The task is to find which of 11 films that contain indium has an electron affinity of 4.715 eV, within 0.060 eV. We shall calculate the electron affinity with PBEsol in SIESTA, taking one candidate after another. Here is the mean nearest-neighbour distance of each candidate, as found in earlier calculations.

```
candidate          crystal structure                     film  mean nearest-neighbour distance (Å)
GaInO3(10-10)               P6_3/mmc                   11.4 Å                                1.984
GaInBiSb(11-20)                  R3m                    4.5 Å                                2.719
GaInSb2(11-20)                  P3m1                    4.5 Å                                2.672
InCuO2(11-20)                   P3m1                    7.0 Å                                1.975
In2O3(0001)                     R-3c                    9.8 Å                                2.103
GaInSbAs(11-20)                  R3m                    4.4 Å                                2.547
LiInO2(11-20)                   R-3m                    9.5 Å                                2.075
Ga2InSbAs2(11-20)               P3m1                    4.3 Å                                2.505
InN(11-20)                  wurtzite                    5.4 Å                                2.114
InSb(11-20)                 wurtzite                    9.4 Å                                2.821
InI(010)                           –  12 Å, In at the surface                                3.228
```

A helpful pattern from earlier results on films that contain indium is that a larger mean nearest-neighbour distance usually comes with a smaller electron affinity. We follow it when choosing.

First, GaInO3(10-10): the calculation gives 5.134 eV.

We are above the target, so we go to InN(11-20), whose mean nearest-neighbour distance is larger at 2.114 Å. This gives 4.723 eV.

The result is near enough to 4.715 eV, and this crystal is the one we wanted.